Goal: among 15 crystals with the zinc-blende structure, a crystal with a lattice parameter a of 6.07 Å (within 0.08 Å). Each candidate was run singly with PET-MAD-S 1.6+D3(BJ) in UPET. Before the runs, the mean atomic mass of all candidates was available, as follows.

```
candidate  mean atomic mass (u)
GaN                          42
BeSe                         44
ZnSe                         72
ZnTe                         96
ScP                          38
BAs                          43
CuBr                         72
CdTe                        120
SnC                          65
TiC                          30
GeC                          42
ZnO                          41
MgTe                         76
HgSe                        140
GaP                          50
```

Earlier results for crystals with the zinc-blende structure showed that those with a higher mean atomic mass mostly had a larger lattice parameter a. This guided the choice of candidates. Run 1 was on CdTe. The lattice parameter a came to 6.51 Å. To bring the value down toward the target, a lower mean atomic mass was tried: ZnTe, at 96 u, which gave 6.07 Å. Its result lay within the tolerance, so this was the crystal looked for. The search ended after two runs.